## Screening of crystals that contain selenium by band gap

A crystal with a band gap of 0.470 eV, to within 0.030 eV, is to be found among 13 crystals that contain selenium. Each candidate is calculated in turn with WC in Elk 10.4.9. All calculations were performed on structures previously relaxed with PBE. For all candidates, the mean atomic mass is known beforehand. The values are listed below.

```
candidate          mean atomic mass (u)
MgPb2SeS2 (Immm)                   97.0
Hg2TeSe (P3m1)                    151.9
K2SeBr6 (Fm-3m)                    70.7
Cd2HgSe3 (P3m1)                   110.4
CaHgGeSe3 (P-6)                    91.7
BaAg2Se2 (I4/mmm)                 102.2
Hg2TeSe (R3m)                     151.9
Ag2SeBr6 (Fm-3m)                   86.0
Ni2SeS (P-4m2)                     57.1
Cd2SeS (P3m1)                      84.0
Cd2HgSeS2 (P3m1)                   94.8
Zn2TeSe (R3m)                      84.3
HgSnSe2 (R-3m)                    119.3
```

Among crystals that contain selenium, a higher mean atomic mass has mostly been found together with a smaller band gap in earlier results, and the selection was guided accordingly.

First, Ag2SeBr6 is calculated, giving a band gap of 0.807 eV.

The last value lies above the target. Moving to a higher mean atomic mass, BaAg2Se2 (102.2 u) is calculated, and 0.488 eV is obtained.

The target of 0.470 eV is matched within the tolerance by this crystal, and the search was closed after two runs.